Goal: find, among 11 crystals that contain tantalum, a crystal whose density of states near the Fermi level is 0.30 states/eV per atom within 0.04 states/eV per atom. Calculations use vdW-DF in SIESTA 5.4.2, one candidate at a time. Candidates and their known mean atomic mass:

```
candidate         structure  mean atomic mass (u)
TaNb                 P2_1/m                   137
TiTaW2                 Pmmm                   149
TaZnO3     cubic perovskite                    59
TaWO5                  Amm2                    64
HfTaC2                P-4m2                    96
TaW2Mo                F-43m                   161
TaCdO3     cubic perovskite                    68
TaAl                 P4/mmm                   104
TaHgO3     cubic perovskite                    86
MgTaO3     cubic perovskite                    51
TaAl3Ni2             P4/mmm                    63
```

Earlier results for crystals that contain tantalum show that those with a higher mean atomic mass mostly have a higher density of states near the Fermi level. This guides the choice among the candidates.

For TaZnO3, the first candidate, the calculated density of states near the Fermi level is 0.39 states/eV per atom.

With the value too high, MgTaO3 comes next for its lower mean atomic mass of 51 u, and it gives 0.32 states/eV per atom.

That matches the target within tolerance, and the search ends with this crystal.